The question was which pressure gave Sr3ZrHfTiO9 (Amm2) a mean nearest-neighbour distance of 2.0701 Å, within 0.0030 Å. It was answered with calculations using LDA in VASP 6.6.1. Only the settings 0, 5, 10 and 20 GPa were available for the runs.

The first run, at 0 GPa, gave 2.1011 Å. The run left the value too high. As pressure usually brings the atoms closer together, the setting was moved to 5 GPa, and the result was 2.0858 Å. A linear estimate from the last two runs put the target at about 10.1 GPa, so the next run was made at the nearest available setting, 10 GPa. It gave 2.0717 Å. With the result within the tolerance around the target of 2.0701 Å, the search was complete after three runs.